For SiO2 (P6_3/mmc), the lattice parameter c depends on share of Si replaced by Sn. The aim is a value of 8.5313 Å, within 0.0800 Å. The calculations are done with HSE06 in VASP. The settings at which a calculation may be performed are restricted to 0, 25, 50, 75 and 100 %.

The first result is 10.1628 Å. It comes from the run at 100 %. The first run used a setting at one end of the range. Its result was too high. Only settings on one side remain. The next run uses 75 %. It gives 9.8837 Å. The value moved toward the target. It did not reach it. A run at 50 %, further in the same direction, gives 9.3345 Å. The last two runs give a straight line. That line hits the target at roughly 13 %. So the next run is at 25 %. It yields 9.0960 Å. The last change helped but fell short. Continue in the same direction to 0 %. There the value is 8.5372 Å. The value is close enough to the target. No further runs are needed.